### Picking out one of the crystals that contain cadmium by its formation energy

Out of 14 crystals that contain cadmium, which one has a formation energy of -1.0196 eV/atom, within 0.0400 eV/atom? We calculate formation energy one candidate at a time with rev-vdW-DF2 in VASP 6.6.1. For each candidate, the mean nearest-neighbour distance is already known from earlier calculations, as shown in the table.

| candidate | structure | mean nearest-neighbour distance (Å) |
|---|---|---|
| CdPbTe2 | P-3m1 | 2.942 |
| CdPbSe2 | Cm | 2.795 |
| MgCdO2 | P4/mmm | 2.116 |
| InCd | CsCl type | 3.196 |
| Mg2CdGeS4 | Cm | 2.563 |
| Cd2Si2Sb3I3 | Cm | 2.818 |
| CdSn2O3 | P4/nmm | 2.246 |
| CdPbSeS | Amm2 | 2.750 |
| CdSnS2 | P4/nmm | 2.664 |
| Cd8TeSe5S2 | Pm | 2.745 |
| Mg3CdS4 | P4mm | 2.496 |
| CdPbSe2 | P-6m2 | 2.726 |
| ZnCdO2 | P4/mmm | 2.122 |
| CdSnP2S6 | R-3 | 2.199 |

So to pick the next candidate, we lean on what earlier results show for crystals that contain cadmium: those with a larger mean nearest-neighbour distance mostly have a higher formation energy.

1. The first candidate is CdPbSe2 (P-6m2), which gives -0.2895 eV/atom.
2. Since the result is above the target, we pick CdSn2O3 with its smaller mean nearest-neighbour distance of 2.246 Å. That gives -1.1746 eV/atom.
3. Since the result is below the target, we pick Mg2CdGeS4 with its larger mean nearest-neighbour distance of 2.563 Å. That gives -1.0342 eV/atom.

So the search stops here: this crystal is the one, found after three runs.